Which pressure yields the wanted lattice parameter a for BaF2 (fluorite)

The lattice parameter a of BaF2 (fluorite) should come to 5.97 Å, within 0.01 Å. The pressure that achieves this is sought with PBEsol in VASP. At 0, 2, 4, 6 and 8 GPa a run is possible, and at no other setting.

A first calculation at 8 GPa returns 5.93 Å. The value so far is too low. Since pressure usually shortens the lattice parameters, the next setting is 4 GPa. It gives 6.02 Å.

A straight line through the last two runs reaches the target near 6.2 GPa. The nearest available setting is 6 GPa, which gives 5.97 Å. With 5.97 Å, the run at 6 GPa meets the target. This took three runs in all.